### Matching a required minimum direct gap within a set of crystals that contain zinc

The question is which of 10 crystals that contain zinc has a minimum direct gap of 2.7 eV, within 0.1 eV. The minimum direct gap is calculated for one candidate at a time with HSE06@PBE in GPAW 26.7.0. Prior to these calculations, the geometries were relaxed using another method, r2SCAN.

Values of mean atomic mass are known in advance for all candidates and are shown below.

```
candidate    structure  mean atomic mass (u)
ZnCdTe2          P-4m2                   108
Zn2SeS           P-4m2                    60
Na2ZnSiO4           Pc                    25
ZnCdGe2O6           R3                    42
ZnIn2Se4         I-42m                    87
Mg2ZnHgTe3S       Pmm2                    91
MgZnCd2Te4          Cm                   103
K4ZnBi2         C222_1                    91
MgZn3S4             Pm                    44
MgZn2O3           Imm2                    34
```

Earlier results for crystals that contain zinc indicate that those with a higher mean atomic mass mostly have a smaller minimum direct gap, and the choice was guided by this.

1. For MgZn3S4, taken as the first candidate, 3.5 eV is obtained.
2. Too high a value is obtained, so the search moves to a higher mean atomic mass. Zn2SeS, at 60 u, gives 2.7 eV.

This is therefore the crystal that was being looked for, with the target of 2.7 eV met within tolerance.